Working out the share of Hf replaced by Nb needed for a given Grüneisen parameter in HfC (rock salt)

We wanted to find the share of Hf replaced by Nb at which HfC (rock salt) had a Grüneisen parameter of 1.820, give or take 0.030. For that we ran PET-OMAD-S in UPET 0.3.1. Only the settings 0, 25, 50, 75 and 100 % are admissible for the calculations.

Our first try was at 25 %, which came out at 1.745. Since the result was too low and one run said nothing about the direction, the next run went at 75 %. It came out at 1.890. Going by a straight line through the two latest results, the target sat at roughly 51 %. The closest setting on offer was 50 %, which came out at 1.813. That landed within the tolerance, which ended the search.